At which biaxial strain in the (0001) plane does the c-axis lattice thermal conductivity at 300 K of SiO2 (P3_221) reach 12.1 W/(m K), within 0.4 W/(m K)? We answer this with calculations using r2SCAN in the unnamed code. The available settings are -2, -1, 0, +1 and +2 %, and runs can only be done at these values.

The first run, at -2 %, gives 14.4 W/(m K).

Here is what we know so far: the first run used the end of the range, and its value is too high. The remaining settings all lie on one side of it. Trying -1 % next, we get 12.2 W/(m K). With 12.2 W/(m K) at -1 %, we have reached the target of 12.1 W/(m K), after two runs.